### The biaxial strain in the (10-10) plane at which YAlNi4 (P-6m2) reaches the target density

At which biaxial strain in the (10-10) plane does the density of YAlNi4 (P-6m2) reach 6.888 g/cm³, within 0.010 g/cm³? Calculations with SevenNet-0 in SevenNet 0.13.0 are used to find out. Runs can be performed at -1, 0, +1 and +2 % and at no other settings.

Starting at 0 %, the calculation returns 6.819 g/cm³. So far the result is too low. It is known that stretching a crystal usually lowers its density. The search therefore moves to -1 %, which gives 6.889 g/cm³.

With the target at 6.888 g/cm³, the result falls within the tolerance. The search therefore stops. Exactly 6.888 g/cm³ would correspond, by interpolation, to about -0.99 %.